Which of 15 crystals of four elements has a volume per atom of 16.107 Å³, within 0.400 Å³, is determined with PBE in VASP, the volume per atom being calculated for one candidate at a time. For every candidate, the mean atomic mass is already available, as listed below.

| candidate | structure | mean atomic mass (u) |
|---|---|---|
| V10CoBiSb4 | I422 | 79.02 |
| Ti3WSi5Ge3 | P2 | 57.15 |
| Hf2Si3PbN8 | Pm | 54.32 |
| La2ErMn6Si6 | I4/mmm | 62.88 |
| MgCo6Si4Ge2 | P6/mmm | 48.88 |
| LaLu2TiO6 | P3m1 | 63.27 |
| Sr2MnAuGe2 | Pnma | 95.40 |
| Ta2Nb4AsP5 | Cm | 80.28 |
| Si4Ge4PbC | R3m | 62.21 |
| Nb4BPSe2 | P-3m1 | 71.42 |
| CeCu2SiGe | I4mm | 73.59 |
| Ba3Ti4PbO12 | I4mm | 50.13 |
| ScNbPb2O6 | P4/mmm | 64.83 |
| VCrCoC2 | Pnnm | 37.18 |
| Tm2VIr5C2 | P4/mbm | 137.39 |

For crystals of four elements, a higher mean atomic mass has mostly been found together with a larger volume per atom. The next candidate is chosen on this basis.

For Ba3Ti4PbO12, taken first, the volume per atom is found to be 13.673 Å³. The value lies below the target. The next candidate, ScNbPb2O6, has a higher mean atomic mass (64.83 u) and yields 13.764 Å³. The result falls short of the target, and a candidate with a higher mean atomic mass is therefore chosen, namely Ta2Nb4AsP5 (80.28 u). It yields 16.218 Å³. The crystal sought is thus found after three runs.